What biaxial strain in the (001) plane brings the mean nearest-neighbour distance of In6SbAs4P (Pm) to 2.620 Å, within 0.002 Å? This was settled by calculations with r2SCAN, using VASP 6.6.1. The settings at which runs are possible are limited to -2, -1, 0, +1 and +2 %.

The first run, at 0 %, gave 2.631 Å.

It is known that stretching a crystal usually moves its atoms apart. With the current value too high, the search was therefore moved to -2 %, where 2.608 Å was found.

A linear estimate from the last two runs puts the target at about -1.0 %, so the nearest setting available, -1 %, was used next. It gave 2.620 Å.

With this result the target of 2.620 Å is reached within the tolerance, and the search was ended after three runs.